To find the biaxial strain in the (0001) plane at which ZnSnS2 (R3m) attains a density of 4.102 g/cm³, within 0.010 g/cm³, we performed a series of rev-vdW-DF2 calculations with VASP. Since runs are possible only at -2.4, -1.2, 0, +1.2 and +2.4 %, the answer is restricted to these values.

An initial calculation at 0 % yields 4.171 g/cm³. It is known that stretching a crystal usually lowers its density. As the current result was too high, this pointed to +2.4 % as the next setting, and the run there gave 4.045 g/cm³.

A straight line through the last two results reaches the target at about +1.3 %. The nearest available setting is +1.2 %, which gives 4.106 g/cm³. This is close enough to the target of 4.102 g/cm³ to fall within the tolerance, which ended the search.